For TaTeS (single layer), the biaxial strain in its plane is varied until the film height reaches 3.194 Å within 0.006 Å. Each run is a PBE calculation in CP2K. No values are stored for settings other than 0, +1, +2 and +4 %.

The search opens with a run at 0 %, which gives 3.323 Å. A first run at the edge of the range gave a value that was too high. Because settings remain on one side only, +2 % is tried next. It gives 3.259 Å. Drawing a straight line through the last two results puts the target near +4.0 %. The closest setting on offer, +4 %, gives 3.194 Å. With the target of 3.194 Å met within the tolerance, the search ends.